## Effect of pressure on the volume per atom of VAs (CsCl type)

Target: a volume per atom of 14.33 Å³ for VAs (CsCl type), within 0.02 Å³. Setting varied: pressure. Method: PBE in the unnamed plane-wave code. The data set covers -2, -1, 0, 0.3, 0.7, 1.5, 3, 5, 7.5 and 10 GPa and no other settings.

At −2 GPa, the first run gives 14.64 Å³. So far the result is too high. We know that pressure lowers the volume per atom. This points to −1 GPa, which gives 14.54 Å³. Still short of the target. We continue in the same direction to 0.3 GPa, which gives 14.41 Å³. The last step went the right way but not far enough. The next run is at 0.7 GPa, further on. It gives 14.38 Å³. A linear estimate from the last two runs gives about 1.37 GPa. We run at the nearest setting, 1.5 GPa, and get 14.30 Å³. There is no setting within the tolerance. The target, 14.33 Å³, lies between the results for 0.7 GPa and 1.5 GPa. No other setting falls between these two. Of the two, 1.5 GPa is closer, with 14.30 Å³. A linear estimate for the target is about 1.20 GPa.